We ask at which biaxial strain in the (0001) plane the elastic constant C12 of GaN (wurtzite) reaches 128.05 GPa, within 2.00 GPa, and answer with PBEsol calculations in Quantum ESPRESSO. We restrict the search to 0, +1, +2 and +3 %, since these are the only settings at which a run is possible.

Our first setting is +3 %. It gives 84.45 GPa. Our first choice is the setting at one end of the range, and the result is too low. Only one side is left to search. We continue with +1 %, which gives 113.04 GPa. We fit a straight line to the last two runs and read off about −0.1 %. The run at 0 %, nearest to that, gives 127.66 GPa. With this value inside the tolerance, the search is complete after three runs.